We want the mean nearest-neighbour distance of Si7Ge3 (R3m) to be 2.399 Å, within 0.002 Å, and vary the biaxial strain in the (0001) plane to get there. The calculations use PET-OMat-S in UPET. Possible runs are restricted to the settings -1.5, 0, +1.5 and +3 %.

Run 1 is at -1.5 %. It gives 2.371 Å.
Current value: too low. Because stretching a crystal usually moves its atoms apart, the search moves toward 0 %. Result: 2.387 Å.
The linear estimate from the last two runs is about +1.1 %. The nearest setting that can be used is +1.5 %. It gives 2.400 Å.
With 2.400 Å at +1.5 %, the target is met. In total three runs were made.